At what biaxial strain in the (100) plane does the density of HfTiGe2 (Cmmm) reach 8.820 g/cm³ within 0.010 g/cm³? Runs with PET-MAD-S 1.6 in UPET settle this. Calculations are available only at 0, +0.75, +1.5 and +2.25 %, so the answer must be chosen from these settings.

Starting at 0 % gives 9.002 g/cm³.

It is known that stretching a crystal usually lowers its density. The present value is too high, so the search moves to +1.5 % and obtains 8.825 g/cm³.

With this result inside the tolerance, the search stops.